Screening crystals of space group Im-3m that contain germanium for a target density

The question is which of 9 crystals of space group Im-3m that contain germanium has a density of 8.50 g/cm³, to within 0.20 g/cm³. Candidates are calculated one after the other with PBEsol in Quantum ESPRESSO 7.5.

The following table gives the known mean atomic mass of each candidate.

| candidate | mean atomic mass (u) |
|---|---|
| Hf4Co7Ge6 | 91.90 |
| Ti4Co7Ge6 | 61.16 |
| Ti4Pd7Ge6 | 80.72 |
| Ti4Ni7Ge6 | 61.06 |
| Zr4Ni7Ge6 | 71.27 |
| Zr4Pt7Ge6 | 127.43 |
| Ti4Ir7Ge6 | 116.05 |
| Zr4Ir7Ge6 | 126.25 |
| Zr4Co7Ge6 | 71.37 |

Earlier results for crystals of space group Im-3m that contain germanium show that a higher mean atomic mass mostly goes with a higher density. This trend guides the choice of candidates.

1. First, Ti4Ir7Ge6 is examined. Its density is 12.88 g/cm³.
2. The result is above the target. Moving to a lower mean atomic mass leads to Ti4Co7Ge6, whose mean atomic mass is 61.16 u. The calculation gives 8.00 g/cm³.
3. A straight line through the last two results puts the target at a mean atomic mass of about 66.78 u. Of the remaining candidates, Zr4Ni7Ge6 comes nearest, with 71.27 u. It gives 8.33 g/cm³.

It meets the target of 8.50 g/cm³ within the tolerance. The search ends after three runs.